Search over share of Te replaced by Se for a chosen formation energy of WSnTe4 (Imma)

Search over share of Te replaced by Se for WSnTe4 (Imma): the formation energy should come to 0.04 eV/atom within 0.02 eV/atom. Calculations: PET-OMAD-S, UPET. Only the settings 0, 50, 75 and 100 % are open for runs.

Initial setting 75 % gives -0.21 eV/atom. This is too low, but one point gives no direction. Trying 50 %, which gives -0.13 eV/atom.

Still short of the target. Going further, to 0 %, gives 0.03 eV/atom. That lies close enough to the target of 0.04 eV/atom, and the search stops here after three runs.

Runs, in the order made:

\begin{tabular}{lr}
\hline
share replaced (\%) & formation energy (eV/atom) \\
\hline
75 & -0.21 \\
50 & -0.13 \\
0 & 0.03 \\
\hline
\end{tabular}